The question was which of 10 single layers reaches an effective hole mass of 5.032 mₑ within 0.200 mₑ, and we answered it by calculating one candidate at a time with r2SCAN+D3(BJ) in VASP 6.6.1.

Earlier calculations give the minimum direct gap of each candidate, listed below.

| candidate | minimum direct gap (eV) |
|---|---|
| GaInSe2 | 2.11 |
| InSiTe3 | 1.17 |
| SnO2 | 4.00 |
| CuI | 2.64 |
| InS | 2.40 |
| SnS2 | 2.23 |
| MnS2 | 0.86 |
| TiGeTe6 | 0.61 |
| SnSe2 | 1.46 |
| ZnSn3O4 | 2.97 |

Earlier results for single layers show that those with a larger minimum direct gap mostly have a larger effective hole mass, which guides the choice among these candidates. Starting with InS, we obtain 4.129 mₑ. The value is below the target, and the next candidate therefore has a larger minimum direct gap. For ZnSn3O4, with 2.97 eV, the result is 4.986 mₑ. This is within the tolerance, so the crystal sought has been found after two runs.